At which biaxial strain in the (100) plane does the volume per atom of NiPt2IrSi4 (Pm) come to 13.27 Å³, within 0.05 Å³? This question is answered here with LDA calculations in Quantum ESPRESSO. Only the settings -3, -1.5, 0, +1.5 and +3 % were available for the runs.

At 0 %, the first calculation gives 13.71 Å³. It is known that stretching a crystal usually gives it more volume. As the current value was too high, this pointed towards -1.5 %, and that run returned 13.49 Å³.

Drawing a straight line through the last two results, the target would be reached at about -3.0 %. The closest setting available is -3 %, and it gives 13.29 Å³. This meets the target of 13.27 Å³ within the tolerance, which brought the search to an end.

Every run described in this section appears in the table below, ordered from first to last.

| strain (%) | volume per atom (Å³) |
|---|---|
| 0 | 13.71 |
| -1.5 | 13.49 |
| -3 | 13.29 |